**Selecting among crystals of four elements by formation energy**

The goal is a formation energy of -1.902 eV/atom, within 0.100 eV/atom, and the candidates are 16 crystals of four elements. Calculations with SevenNet-0 in SevenNet are done for one candidate at a time. From earlier calculations, the mean nearest-neighbour distance is already known for each candidate. The values are as follows.

| candidate | structure | mean nearest-neighbour distance (Å) |
|---|---|---|
| GaIn2Cu3Se6 | P-4m2 | 2.48 |
| Fe2Co3Cu2Pt7 | P4mm | 2.65 |
| YAl4GaN6 | P3m1 | 1.94 |
| ZnCd2TeS2 | Imm2 | 2.54 |
| TiPdRu2Si2 | P-6m2 | 2.50 |
| Na2MgC2O6 | R-3 | 1.57 |
| FeCo3Ni3Pd | P-4m2 | 2.49 |
| ScAl2BiO6 | R3 | 1.97 |
| CoNiPt4Ru2 | R-3m | 2.62 |
| TiAl2Co2Ni | P-4m2 | 2.40 |
| Hf6TaNbC8 | C2/m | 2.29 |
| MnCo9PtRu | P3m1 | 2.49 |
| Hf2Ti3VN6 | Cm | 2.11 |
| Y2ScClO4 | P4/mmm | 2.33 |
| KYCuO3 | Imm2 | 2.09 |
| Al2Ga2As3P | R3m | 2.44 |

Since earlier results for crystals of four elements mostly pair a larger mean nearest-neighbour distance with a higher formation energy, the mean nearest-neighbour distance of each candidate serves as a guide to its formation energy.

The search begins with FeCo3Ni3Pd. Its formation energy is 0.052 eV/atom. That is too high. A candidate with a smaller mean nearest-neighbour distance is needed, so YAl4GaN6 (1.94 Å) comes next and gives -1.169 eV/atom. A linear estimate from the last two results places the target near a mean nearest-neighbour distance of 1.61 Å. The closest remaining candidate is Na2MgC2O6 (1.57 Å), which gives -1.936 eV/atom. This crystal meets the requirement, and the search ends here.